### Choice of biaxial strain in the (100) plane for a target mean nearest-neighbour distance in W2MoSi6 (C222)

The biaxial strain in the (100) plane at which the mean nearest-neighbour distance of W2MoSi6 (C222) equals 2.524 Å, to within 0.003 Å, is found by calculations in VASP with PBEsol. The calculations are restricted to the settings -1.6, -0.8, 0, +0.8 and +1.6 %.

First run: -0.8 %, result 2.541 Å.

The last result is too high, and stretching a crystal usually moves its atoms apart. Accordingly, -1.6 % is tried next. It yields 2.525 Å. The result lies within the tolerance, and the search stops here, after two runs.